Calculations with PBE+D3(BJ) in CP2K 2026.2 determine the biaxial strain in the (001) plane at which the in-plane stress of K3TeF (Pm-3m) comes to 0.6 GPa, within 0.1 GPa. The choice of setting is restricted to -2.4, -1.2, +1.2 and +2.4 %.

A first run at -2.4 % yields -1.5 GPa. With the value too low and given that more stretching needs more tensile stress, the next run uses -1.2 %. It gives -0.7 GPa. A straight line through the last two runs reaches the target at about +0.7 %. The nearest available setting, +1.2 %, gives 0.6 GPa. The target of 0.6 GPa is met at +1.2 % with 0.6 GPa, after three runs.